Finding the biaxial strain in the (0001) plane that gives ZrTiMn2O6 (R3) a chosen band gap

The question is which biaxial strain in the (0001) plane brings the band gap of ZrTiMn2O6 (R3) to 0.95 eV, within 0.01 eV. Calculations with LDA in GPAW answer it. The set of possible settings is limited to -1.5, -0.75, 0, +0.75 and +1.5 %.

Starting at -0.75 % yields 0.91 eV.

The result lies below the target. With one point, the trend is unknown. The next run, at +0.75 %, gives 0.99 eV.

The linear estimate from the last two runs is about 0.00 %. The closest setting on offer is 0 %. The result is 0.95 eV.

The value falls inside the tolerance. The search took three runs in all.